We searched for the strain along [1-100] under uniaxial stress that brings the volume per atom of TaSi2 (P6_422) to 14.220 Å³ within 0.030 Å³, calculating each setting with r2SCAN in VASP 6.6.1. Calculations are available only at -3, -1.5, 0, +1.5 and +3 %, so the answer is limited to these settings.

At 0 %, the starting point, the result is 14.432 Å³. The value so far is too high, and since stretching a crystal usually gives it more volume, the next run moved to −3 %, which gave 14.133 Å³. By a linear estimate from the last two results the target lies near −2.1 %, so the next run was at −1.5 %, the closest available, giving 14.281 Å³. Between the neighbouring settings −3 % and −1.5 % the result crosses the target of 14.220 Å³, but neither lies within the tolerance, so no available setting fits. Of the two, −1.5 % comes closest with 14.281 Å³, and a linear estimate puts the target at about −2.1 %.